The task is to find the share of Te replaced by Se at which GeTe (R3m) has a mean nearest-neighbour distance of 2.6697 Å. A deviation of 0.0060 Å is allowed. Each run uses PBE in VASP. The calculations can be done only at 0, 25, 50, 75 and 100 %.

A first run at 75 % gives 2.6880 Å. The value is too high. To find the direction, we try 100 %. This gives 2.6735 Å. The result agrees with 2.6697 Å within the tolerance. The search ends after two runs.